Screening crystals that contain selenium by volume per atom

The search asks which of 16 crystals that contain selenium has a volume per atom of 14.96 Å³, within 0.50 Å³. The volume per atom is calculated with PBE in VASP, one candidate at a time.

Each candidate's mean atomic mass was already known, and these values are collected below.

| candidate | structure | mean atomic mass (u) |
|---|---|---|
| Be4B2Se | P6/mmm | 19.52 |
| HfSn2Se6 | R-3 | 98.86 |
| ZrHfSe4 | P4/mmm | 97.60 |
| Ge2Se3 | R-3c | 76.43 |
| RuSe3 | P6_3/mmc | 84.50 |
| CdSe | P2_1 | 95.69 |
| TeSe3 | I4/mmm | 91.13 |
| AgSn2SeI3 | P1 | 114.99 |
| MoSe3 | P4/mmm | 83.22 |
| Sb3Se | Cmmm | 111.06 |
| Sc2GeSe | P6mm | 60.38 |
| TiTe3Se | Pm-3m | 101.93 |
| SiSe2 | fluorite | 62.01 |
| ZnCd3Se2 | P6/mmm | 93.43 |
| InSe | R3m | 96.90 |
| Sc2As3Se3 | R-3m | 68.95 |

Among crystals that contain selenium, earlier results indicate that a higher mean atomic mass mostly goes with a larger volume per atom, so the search was steered by the mean atomic mass of each candidate.

The search starts with CdSe, whose volume per atom comes out at 34.44 Å³.

That result is too high, so the next candidate is a crystal with a lower mean atomic mass: Be4B2Se, whose mean atomic mass is 19.52 u. It gives 15.16 Å³.

With this the search ended, since this crystal meets the target of 14.96 Å³, after two runs in total.